**Looking through films with (100) faces for a given ionisation energy**

We have 9 films with (100) faces and want one whose ionisation energy is 5.47 eV, give or take 0.09 eV. We calculate the ionisation energy for one candidate after another with PBE+D3(BJ) in CP2K. We take the crystal structures as relaxed beforehand with r2SCAN, and compute everything here on top of them.

The table below collects the band gap of each candidate, as earlier calculations give it.

```json
[
  {"candidate": "Al4GaP5(100)", "crystal structure": "Imm2", "film": "7.8 Å", "band gap (eV)": 1.5},
  {"candidate": "Mg2Ge3O8(100)", "crystal structure": "C2/m", "film": "4.9 Å", "band gap (eV)": 3.1},
  {"candidate": "Ca4P2O(100)", "crystal structure": "I4/mmm", "film": "9.0 Å", "band gap (eV)": 1.0},
  {"candidate": "AlGa2N3(100)", "crystal structure": "Imm2", "film": "7.9 Å", "band gap (eV)": 1.8},
  {"candidate": "GaAlN2(100)", "crystal structure": "P-4m2", "film": "7.9 Å", "band gap (eV)": 1.8},
  {"candidate": "AlGa4As5(100)", "crystal structure": "Imm2", "film": "8.1 Å", "band gap (eV)": 1.1},
  {"candidate": "AlGa2Sb2As(100)", "crystal structure": "Imm2", "film": "4.3 Å", "band gap (eV)": 0.9},
  {"candidate": "SrBiClO2(100)", "crystal structure": "Cmcm", "film": "5.7 Å", "band gap (eV)": 2.2},
  {"candidate": "BaCdPF(100)", "crystal structure": "P4/nmm", "film": "13.1 Å", "band gap (eV)": 1.1}
]
```

Among films with (100) faces, a larger band gap mostly goes with a higher ionisation energy, judging by earlier results. That guides our choice here.

1. We start with BaCdPF(100), and its ionisation energy comes out at 3.57 eV.
2. Too low. We move to a larger band gap and take AlGa2N3(100), whose band gap is 1.8 eV. It gives 5.55 eV.

This crystal meets 5.47 eV, and we need to look no further.